### Finding the strain along a shortest lattice vector under uniaxial stress that gives Mo2SeS3 (single layer) a target band gap

The question is at which strain along a shortest lattice vector under uniaxial stress the band gap of Mo2SeS3 (single layer) reaches 1.516 eV, within 0.010 eV. I approached it with PBE calculations in GPAW 26.7.0. Calculations can only be run at the following settings: -2.4, -1.2, 0, +1.2 and +2.4 %.

At 0 %, the calculation gives 1.595 eV. Because the result is too high and the trend is not yet known, I ran a second calculation at +2.4 %. The result was 1.411 eV. Drawing a straight line through the two most recent points puts the target near +1.0 %, so the next run is at +1.2 %, the closest setting available, and it yields 1.509 eV. That is close enough to the target of 1.516 eV, and the search concludes after three runs.